Which of 8 films with (11-20) faces has a surface energy of 1.253 J/m², within 0.030 J/m²? The surface energy is calculated with MACE-MPA-0+D3(BJ) in MACE, one candidate at a time.

Each candidate's mean nearest-neighbour distance is available from earlier work, summarised here:

```
candidate           crystal structure    film  mean nearest-neighbour distance (Å)
MgSnO3(11-20)                     R-3   7.9 Å                               2.0153
ZnO(11-20)                   wurtzite   4.9 Å                               1.9230
GaIn2P3(11-20)                   P3m1   4.1 Å                               2.4084
ZnSe(11-20)                       R3m   6.0 Å                               2.4085
Al2PN(11-20)                     P3m1   8.6 Å                               1.9753
InAs(11-20)                  wurtzite   8.7 Å                               2.6354
In4AsP3(11-20)                    R3m  10.5 Å                               2.5424
Zn3Cd2Se2S3(11-20)                R3m   8.0 Å                               2.3705
```

Among films with (11-20) faces, a larger mean nearest-neighbour distance has mostly gone with a lower surface energy in earlier results. That is used here to pick candidates.

For the first candidate, Zn3Cd2Se2S3(11-20), the calculated surface energy is 0.512 J/m². Below target. Next is ZnO(11-20), chosen for its smaller mean nearest-neighbour distance (1.9230 Å), and it gives 1.265 J/m². That is a match, which ends the search after two runs.